**Search over biaxial strain in the (010) plane for a target density in GaCu4Ag2Sn (Amm2)**

This record follows a search for the biaxial strain in the (010) plane that brings the density of GaCu4Ag2Sn (Amm2) to 9.029 g/cm³, within 0.004 g/cm³. All runs used MACE-MPA-0 in MACE. Keep in mind that runs exist for -2, -1, 0, +1 and +2 % only.

At 0 %, the first run gives 8.979 g/cm³. At this point the result is too low. It is known that stretching a crystal usually lowers its density. The search therefore continues with −1 %, and the value becomes 9.003 g/cm³. From a linear estimate based on the last two runs, the target should lie at about −2.1 %. Running at −2 %, the closest available setting, gives 9.027 g/cm³. That is close enough to the target of 9.029 g/cm³, and the search ends after three runs.